The search is among 9 crystals that contain strontium. The target is an elastic constant C12 of 16 GPa, within 1 GPa. Calculations are made singly, with PET-MAD-S 1.6 in UPET 0.3.1.

For each candidate, volume per atom has already been calculated. The results are given in the table.

```
candidate,structure,volume per atom (Å³)
Sr2Ag2PbAs,P-6m2,27.6
SrTa3C6,R3m,12.4
Sr2HfSe4,I4/mmm,29.3
SrLa,WC type,42.6
SrMgBr4,R-3m,29.8
BaSrLi2Br6,P4/mmm,27.0
SrHg2,P6/mmm,28.7
Sr2CaMoO6,Fm-3m,14.0
BaSrHf2Pt4Bi4,R3m,27.0
```

Among crystals that contain strontium, a larger volume per atom has mostly been found together with a lower elastic constant C12. The choice of candidates is guided by this.

The first choice is SrTa3C6, with a result of 150 GPa. The result is too high. A larger volume per atom is therefore sought. SrLa is chosen (42.6 Å³), and it gives 16 GPa. With this crystal, the search is complete after two runs.